This section reports on a search for the biaxial strain in the (001) plane at which HfSiO4 (Cmmm) attains a band gap of 3.496 eV, with a tolerance of 0.010 eV. All runs use G0W0@PBE in ABINIT. Prior to these calculations, the crystal structures had been relaxed with PBE. Calculations can be carried out only at the following settings: -1.2, 0, +1.2 and +2.4 %.

The initial run was made at -1.2 % and produced 3.797 eV. The first run used the setting at one end of the range, and its value came out too high. That leaves only the settings on one side, so 0 % is tried next. It gives 3.687 eV.

A straight line through the last two runs reaches the target at about +2.1 %. The nearest available setting is +2.4 %, which gave 3.503 eV. This lies within the tolerance of the target, and the search is concluded after three runs.

The table below gives the complete record of runs, arranged in the order in which they were made.

| strain (%) | band gap (eV) |
|---|---|
| -1.2 | 3.797 |
| 0 | 3.687 |
| 2.4 | 3.503 |